Using r2SCAN in VASP, we search for the biaxial strain in the (001) plane that gives Pb4SeS3 (Pmmm) a mean nearest-neighbour distance of 2.985 Å, within a tolerance of 0.004 Å. Keep in mind that the runs are limited to -3.6, -2.4, -1.2 and 0 %.

The first run, at 0 %, gives 2.993 Å.

The current value is too high. From physics, stretching a crystal usually moves its atoms apart, so the search moves on to −1.2 %. The result is 2.973 Å. There is no setting that meets the target. It lies between the results for −1.2 % and 0 %, and neither is close enough. We keep 0 % as the closest, with 2.993 Å, and note that a linear interpolation gives about −0.5 % for 2.985 Å.